The mean nearest-neighbour distance of MgSnO3 (R-3) is to be brought to 2.0114 Å (tolerance 0.0010 Å) by varying the thickness of a film with (0001) faces. Each run uses rigid-ion Morse in LAMMPS 22 Jul 2025. Runs can be set up at 4.6, 9.3, 13.9 and 18.6 Å. Intermediate settings are not possible.

First run at 9.3 Å: 2.0038 Å. With the value too low and only one run so far, the next run is at 4.6 Å. It gives 1.9733 Å.

Direction reversed: run at 13.9 Å, giving 2.0091 Å. Not yet far enough. Continuing in the same direction to 18.6 Å gives 2.0120 Å. That meets the target 2.0114 Å within tolerance. Search stopped after four runs.